Among 13 crystals of space group Fm-3m, find one with a shear modulus of 24.44 GPa to within 4.00 GPa. Each candidate needs its own PBE calculation in CP2K.

Below is the formation energy for each candidate. These values come from earlier calculations.

| candidate | formation energy (eV/atom) |
|---|---|
| K2TaSbO6 | -2.01 |
| K2MgZnF6 | -2.88 |
| Ta3Nb | 0.01 |
| SrCaSn2O6 | -2.00 |
| Li6HgCl8 | -1.61 |
| LaNi2PbS6 | -0.57 |
| Cs2AgAsCl6 | -1.28 |
| Sr6SnPbO2 | -1.46 |
| Ca6SnPbO2 | -1.57 |
| K2ReCl6 | -1.38 |
| Li3Ga | -0.21 |
| K2TaNbO6 | -2.62 |
| Ba6SnPbO2 | -1.39 |

Earlier work on crystals of space group Fm-3m helps here. In those crystals, the shear modulus mostly falls as the formation energy rises. So we pick candidates accordingly.

1. K2ReCl6 comes first. Its shear modulus is 6.67 GPa.
2. The value falls short. We choose Ca6SnPbO2 next, since its formation energy, -1.57 eV/atom, is lower. It gives 43.63 GPa.
3. The last two results, joined by a straight line, point to a formation energy of roughly -1.47 eV/atom. Next: Sr6SnPbO2 (-1.46 eV/atom), result 34.40 GPa.
4. Too high. The next candidate should have a higher formation energy. We take Ba6SnPbO2 (-1.39 eV/atom), which gives 25.16 GPa.

This crystal meets the target of 24.44 GPa. The search is complete.